### Screening of crystals of three elements by elastic constant C11

The task is to find which of 12 crystals of three elements has an elastic constant C11 of 136.56 GPa, within 7.00 GPa. The elastic constant C11 is calculated for one candidate at a time with SevenNet-0 in SevenNet 0.13.0. From previous calculations, the following values of the mean nearest-neighbour distance are known for the candidates.

| candidate | mean nearest-neighbour distance (Å) |
|---|---|
| CsMo2Se6 (Fd-3m) | 2.686 |
| KAlTe2 (P3m1) | 2.775 |
| Li4NiF7 (F-43m) | 1.880 |
| GaAlN2 (P3m1) | 1.924 |
| LaY4As5 (R-3m) | 2.941 |
| YScN2 (P3m1) | 2.224 |
| CoRuSi4 (P4/mmm) | 2.354 |
| ScTlS2 (P6_3/mmc) | 2.761 |
| Fe2Co3Au3 (P-4m2) | 2.599 |
| Cd2SbBr (P3m1) | 2.804 |
| Al2SeO2 (I4/mmm) | 2.121 |
| Ba3Ru2O7 (I4/mmm) | 2.228 |

Previous results for crystals of three elements point to an opposing tendency, namely that a larger mean nearest-neighbour distance mostly accompanies a lower elastic constant C11. This informs the choice.

For Cd2SbBr, the first candidate, the calculation gave 44.05 GPa. As the value is too low, the search moved to a smaller mean nearest-neighbour distance, choosing CoRuSi4 (2.354 Å). The calculation gave 136.90 GPa. The result matches the target of 136.56 GPa, so this is the crystal that was looked for. The search took two runs.